Question: at which strain along [100] under uniaxial stress does the minimum direct gap of Si3SnO8 (Immm) reach 5.84 eV, within 0.02 eV? Calculations with HSE06@PBE in GPAW answer it. The geometries are those relaxed beforehand with r2SCAN. Runs are possible only at -2.25, -1.5, -0.75 and 0 %.

A run at -1.5 % opens the search with 5.87 eV. The value lies above the target, and a single point gives no direction. We therefore try -0.75 % and get 5.79 eV. -1.5 % and -0.75 % sit next to each other in the list of settings. Their results enclose 5.84 eV, but each misses it by more than the tolerance. The search stops here with -1.5 % as the closest, at 5.87 eV. A straight line between the two points crosses the target near -1.22 %.